## A crystal of specified density from crystals of space group C222

Among 10 crystals of space group C222, one with a density of 4.81 g/cm³, within 0.20 g/cm³, is sought. Candidates are calculated one at a time with optB88-vdW in SIESTA.

Each candidate's mean atomic mass is known beforehand and listed below.

```json
[
  {"candidate": "Ta3Si4Ge2", "mean atomic mass (u)": 89},
  {"candidate": "Ge2BiSb3Se8", "mean atomic mass (u)": 97},
  {"candidate": "TiSi2O6", "mean atomic mass (u)": 22},
  {"candidate": "TiC2O6", "mean atomic mass (u)": 19},
  {"candidate": "Ge2BiSb3Te8", "mean atomic mass (u)": 124},
  {"candidate": "RbKMg4As2S2", "mean atomic mass (u)": 44},
  {"candidate": "Zr2TiO6", "mean atomic mass (u)": 36},
  {"candidate": "Sc4GeSnTe8", "mean atomic mass (u)": 99},
  {"candidate": "Ti3Si4Ge2", "mean atomic mass (u)": 45},
  {"candidate": "Ge2BiSb3S8", "mean atomic mass (u)": 70}
]
```

Among crystals of space group C222, those with a higher mean atomic mass have mostly had a higher density in earlier results, and the choice of candidates follows this. The first candidate is TiSi2O6, with a density of 2.33 g/cm³. Too low. Next is Ge2BiSb3S8, whose mean atomic mass is higher at 70 u, giving 4.70 g/cm³. Ge2BiSb3S8 gives 4.70 g/cm³, which meets the target of 4.81 g/cm³, after two runs.